Task: find the pressure at which AlPt (P2_13) has a density of 13.238 g/cm³, give or take 0.030 g/cm³. Each run uses r2SCAN in VASP. The available settings are 0, 3, 6, 9 and 12 GPa. No others can be run.

We start at 6 GPa. The result is 13.064 g/cm³.

The result so far is too low. Physics gives a guide here: pressure raises the density. Following it, we choose 12 GPa and obtain 13.386 g/cm³.

A linear estimate from the last two points puts the target near 9.2 GPa. We run at 9 GPa, the closest setting on offer, and get 13.229 g/cm³.

That is close enough to 13.238 g/cm³. The search stops after three runs.

The table below lists every run described above, in the order in which they were made.

```
pressure (GPa),density (g/cm³)
6,13.064
12,13.386
9,13.229
```